**Locating a prescribed formation energy within crystals of three elements**

Which of 11 crystals of three elements has a formation energy of -1.714 eV/atom, within 0.100 eV/atom? The formation energy is calculated with PBEsol in VASP, one candidate at a time.

Each candidate has a mean nearest-neighbour distance from earlier calculations. These are listed below.

| candidate | mean nearest-neighbour distance (Å) |
|---|---|
| Al2In3As5 (Cm) | 2.526 |
| SrMgO2 (Pnma) | 2.160 |
| LaAl7N8 (P4/mmm) | 1.963 |
| MnPdS2 (Pmm2) | 2.299 |
| FePd6Pt (P4/mmm) | 2.692 |
| Sc2CdS4 (spinel) | 2.520 |
| SrTiO3 (cubic perovskite) | 2.109 |
| TiGaSb (Fdd2) | 2.732 |
| InB5N6 (Cm) | 1.540 |
| MgZn5Se6 (R3) | 2.452 |
| CoNi2Pt (P2/m) | 2.542 |

The choice of the next candidate follows a trend from earlier results for crystals of three elements: where the mean nearest-neighbour distance is larger, the formation energy is mostly higher as well.

Run 1: SrMgO2, with a formation energy of -2.749 eV/atom.

Below target, so the next candidate is Al2In3As5, with a larger mean nearest-neighbour distance of 2.526 Å. It gives -0.282 eV/atom.

Linear estimate from the last two results: a mean nearest-neighbour distance of about 2.314 Å. The closest remaining candidate is MnPdS2, at 2.299 Å. Result: -0.355 eV/atom.

After three runs, the search stops without a result. The target was -1.714 eV/atom. The results and the search rule place the mean nearest-neighbour distance of the wanted crystal between 2.160 Å and 2.299 Å, and none of the remaining candidates has a mean nearest-neighbour distance in this interval. The nearest value came from SrMgO2, at -2.749 eV/atom.